Which pressure brings the density of BaAl4 (I4/mmm) to 3.686 g/cm³, within 0.010 g/cm³? The answer is sought with r2SCAN in VASP. Calculations are available only at the following settings: 0, 1, 2 and 4 GPa.

Starting at 0 GPa, the run gives 3.458 g/cm³.

So far the result is too low. It is known that pressure raises the density. The search therefore continues with 1 GPa and obtains 3.521 g/cm³.

A straight line through the last two runs reaches the target at about 3.6 GPa. The nearest available setting is 4 GPa, which gives 3.690 g/cm³.

With this value inside the tolerance, no further runs are needed.